The aim is to find a crystal among 13 crystals of space group R3m whose elastic constant C11 is 75 GPa, accurate to 10 GPa. Candidates are run one at a time with MACE-MPA-0 in MACE 0.3.16. From previous calculations, the volume per atom of each candidate is as follows.

| candidate | volume per atom (Å³) |
|---|---|
| HfTiAl4C5 | 11.54 |
| MgCo4O5 | 12.34 |
| LiInAsCl | 26.72 |
| KScPBr | 27.50 |
| GeSe | 23.51 |
| Co2NiRu | 11.91 |
| ZrHfPb2O6 | 14.99 |
| YAlO3 | 10.30 |
| HfWMoC2 | 12.54 |
| Si7GeC8 | 10.76 |
| GdYO2 | 19.23 |
| Zn4SnO5 | 13.49 |
| Cs4ZnAsP | 44.91 |

Among crystals of space group R3m, a larger volume per atom has mostly gone with a lower elastic constant C11 in earlier results. We use this to choose the next candidate. For Cs4ZnAsP, the first candidate, the calculated elastic constant C11 is 20 GPa. This is below the target, so we move to a crystal with a smaller volume per atom, namely KScPBr (27.50 Å³), which gives 65 GPa. This is the crystal we were looking for, so the search ends here.